Target: a volume per atom of 10.601 Å³ ± 0.007 Å³ for AlN (wurtzite). Setting varied: strain along [11-20] under uniaxial stress. Method: PBEsol in VASP. Runs are available only at 0, +1, +2 and +3 %.

Run 1 at 0 %: 10.461 Å³. The result so far is too low. Since stretching a crystal usually gives it more volume, the next run uses +1 %, which gives 10.510 Å³. A linear estimate from the last two runs puts the target near +2.9 %. The closest setting available is +3 %, and it yields 10.601 Å³. The search is complete after three runs, since this value is within the tolerance.

The runs described above are summarized below in chronological order.

```
strain (%)  volume per atom (Å³)
0                         10.461
1                         10.510
3                         10.601
```